We wish to identify which of 10 crystals that contain nitrogen comes within 0.09 km/s of a longitudinal speed of sound of 7.38 km/s. Each candidate is calculated separately in the unnamed plane-wave code with r2SCAN. Before we begin, it is helpful to see the volume per atom of each candidate. The values in the table come from earlier calculations.

```
candidate  structure  volume per atom (Å³)
Y3AlN4          R-3m                13.052
ZrMo3N4        P-6m2                10.514
Zr3MoN4        P-6m2                11.490
HfTi2C2N        I4mm                10.780
Ta2WN3           P-6                11.188
HfMoN           P3m1                13.688
Nb3MoN4        P-6m2                10.499
AlIn3N4         P3m1                14.271
Zr2HfCN2       P-3m1                12.282
Zr2CN         P4/mmm                12.557
```

Among crystals that contain nitrogen, a larger volume per atom has mostly gone together with a lower longitudinal speed of sound in earlier results. This helps us decide which candidate to try next.

1. For the first run we choose Zr2CN, and obtain 8.48 km/s.
2. This is too high, so we next choose a crystal with a larger volume per atom: AlIn3N4, whose volume per atom is 14.271 Å³. It gives 6.20 km/s.
3. The last two results define a straight line, which reaches the target at a volume per atom of approximately 13.384 Å³. The remaining candidate nearest to this is HfMoN, with 13.688 Å³, and it gives 5.90 km/s.
4. The result for HfMoN has moved away from the target, contrary to the rule of thumb. This shows that the volume per atom is not the only factor that matters. We are below the target, so we look for a smaller volume per atom. The choice falls on Y3AlN4, with 13.052 Å³, which gives 7.44 km/s.

Its value matches the target of 7.38 km/s within the tolerance, so this crystal is the one we sought.